## Tuning the volume per atom of InP (wurtzite) through the biaxial strain in the (10-10) plane

The aim of this part of the work was to locate the biaxial strain in the (10-10) plane for which the volume per atom of InP (wurtzite) equals 24.884 Å³ within a tolerance of 0.040 Å³. The calculations were carried out with PBEsol in ABINIT 10.8.3. Since runs are possible only at -2.4, -1.6, -0.8 and 0 %, the answer is restricted to these values.

Starting at 0 %, we obtain 25.390 Å³. It is known that stretching a crystal usually gives it more volume. As the current result was too high, this pointed to -1.6 % as the next setting, and the run there gave 24.898 Å³. This value lies within the tolerance, so the search was complete after two runs.